# Finding the biaxial strain in the plane normal to [111] that gives InAs (zinc blende) a target volume per atom

Which biaxial strain in the plane normal to [111] gives InAs (zinc blende) a volume per atom of 27.90 Å³, within 0.06 Å³? We address this with PBEsol calculations in the unnamed plane-wave code. Calculations are available only at -2.5, -2.08, -1.67, -1.25, -0.83, -0.42, 0, +0.42, +0.83, +1.25, +1.67, +2.08 and +2.5 %.

At +2.5 %, the first calculation yields 29.18 Å³. The current result is too high. It is known that stretching a crystal usually gives it more volume. This points to +0.83 %, which yields 28.52 Å³.

The last two runs define a straight line. This line meets the target at about −0.74 %. We use −0.83 %, the nearest available setting, and obtain 27.88 Å³. The search is complete after three runs, as this result lies within the tolerance.